At which strain along [001] under uniaxial stress does the transverse strain of BeCd4Te3Se2 (Cm) come to 0.82 %, within 0.08 %? Calculations with PBEsol in GPAW are used to answer this. Only the following settings can be computed: -2, -1, +1 and +2 %.

The first run, at +1 %, gives -0.39 %. So far the result is too low. It is known that a crystal that is stretched in one direction usually shrinks across it. This points to -1 % as the next setting, and it gives 0.40 %. The last two runs define a straight line that meets the target at about -2.1 %. Running at the nearest available setting, -2 %, gives 0.80 %. This meets the target within the tolerance. The search ends after three runs.